PBE calculations in VASP are used to find at which pressure the change in volume per atom of LiO (P6_3/mmc) equals −6.8 %, within 0.2 %. Calculations can be carried out only at the following settings: 1.5, 3, 4.5 and 6 GPa.

A first run at 4.5 GPa yields −5.3 %.

The result lies above the target, but one run cannot tell which way to move. At 1.5 GPa, the second run gives −1.9 %.

Using a straight line through the last two runs, the estimate is about 5.8 GPa. The nearest setting, 6 GPa, yields −6.8 %.

This meets the target of −6.8 % within the tolerance, and no further runs are needed after three runs.